**Tuning the density of YNi2B2C (I4/mmm) by biaxial strain in the (001) plane**

The question here is which biaxial strain in the (001) plane gives YNi2B2C (I4/mmm) a density of 6.13 g/cm³, within 0.01 g/cm³, and we settled it with MACE-MPA-0 calculations in MACE 0.3.16. The available runs are restricted to -3, -2, -1 and 0 %, and intermediate settings were not computed.

The first run, at −3 %, gives 6.33 g/cm³.

So far the result is too high. Because stretching a crystal usually lowers its density, the search continued with −1 % and obtained 6.19 g/cm³.

The last two runs, joined by a straight line, suggest roughly −0.1 %, and the nearest setting we could use, 0 %, yields 6.13 g/cm³.

The result falls within the tolerance, so no further runs are needed. In total the search took three runs.